The task is to find, among 12 films with (100) faces, a crystal with a minimum direct gap of 1.893 eV, within 0.200 eV. The minimum direct gap is computed for one candidate after another, using r2SCAN in VASP 6.6.1.

Earlier calculations provide one number per candidate, the mean nearest-neighbour distance. The table shows them.

| candidate | crystal structure | film | mean nearest-neighbour distance (Å) |
|---|---|---|---|
| SiGeO4(100) | Cmmm | 6.1 Å | 1.7384 |
| Sr4MgZnN4(100) | Cmmm | 10.8 Å | 2.1647 |
| HfO2(100) | Pca2_1 | 10.4 Å | 1.9950 |
| MgCd2S3(100) | Pmn2_1 | 8.2 Å | 2.4408 |
| Hg3Te2Se(100) | I-4m2 | 9.0 Å | 2.7007 |
| Cd5SeS4(100) | Imm2 | 8.3 Å | 2.5028 |
| Ga5P4N(100) | Imm2 | 7.4 Å | 2.1627 |
| CdSb2(100) | Pna2_1 | 22.7 Å | 2.8085 |
| SiO2(100) | rutile | 10.5 Å | 1.7348 |
| Sc3InN4(100) | I4/mmm | 6.8 Å | 2.2215 |
| CdPb2S3(100) | Immm | 4.0 Å | 2.5690 |
| GeO2(100) | rutile | 6.6 Å | 1.8408 |

Earlier results for films with (100) faces show a trend. Those with a larger mean nearest-neighbour distance mostly have a smaller minimum direct gap. We use this to guide the choice.

We start with HfO2(100). The calculation gives 4.668 eV. We are above the target. We therefore move to a larger mean nearest-neighbour distance. The candidate Hg3Te2Se(100) has 2.7007 Å and gives 0.793 eV. The linear estimate gives a mean nearest-neighbour distance of 2.5004 Å. The best match left is Cd5SeS4(100), at 2.5028 Å. The calculation gives 2.026 eV. This is within the tolerance. So this crystal is the one we were looking for.